Candidates are taken from 11 crystals of 5 elements and calculated one by one with GPAW at the PBE level, until one has a band gap within 0.10 eV of 2.45 eV.

Earlier calculations give the following mean nearest-neighbour distance for each candidate.

```
candidate,mean nearest-neighbour distance (Å)
Ba2ZrHfSO5 (Imma),2.3032
Al3Ga3Bi2SbAs3 (Cm),2.5643
TaVMo8Si3Ge3 (C2),2.5452
Ga4Au4TeSe6S (Amm2),2.4445
SrCaZrTiO6 (F-43m),2.1490
Y3ZnTlAs2P2 (Cmm2),2.6635
Ba2SrZrTi2O9 (Cmmm),2.1651
Ba2SrHfTi2O9 (P3m1),2.1542
ZnBeCdHgS4 (Cm),2.3196
CoNi2PdSi2Ge2 (Pm),2.3373
AlGaIn6Sb4As4 (Pm),2.6668
```

In earlier results for crystals of 5 elements, mean nearest-neighbour distance and band gap mostly move in opposite directions: a larger mean nearest-neighbour distance means a smaller band gap. This informs which candidate is tried.

The first candidate is Ga4Au4TeSe6S. Its band gap is 0.63 eV. Since the value is below the target, SrCaZrTiO6 is chosen for its smaller mean nearest-neighbour distance (2.1490 Å). Result: 2.45 eV. This is the crystal being searched for, and the search ends.